Calculations with LDA in SIESTA show at which number of layers the band gap of CuI (P4/nmm) comes to 1.89 eV, within 0.03 eV. The geometries come from an earlier relaxation with r2SCAN+D3(BJ). The calculations can be done at 1, 2, 3 and 5 layers only.

The search begins at 3 layers, with a result of 2.04 eV. This lies above the target. To learn which way to go, a second run follows at 2 layers. It yields 2.19 eV. The last step went the wrong way. So the next run is at 5 layers, on the other side. It gives 1.91 eV. The result lies within the tolerance. No further runs are needed.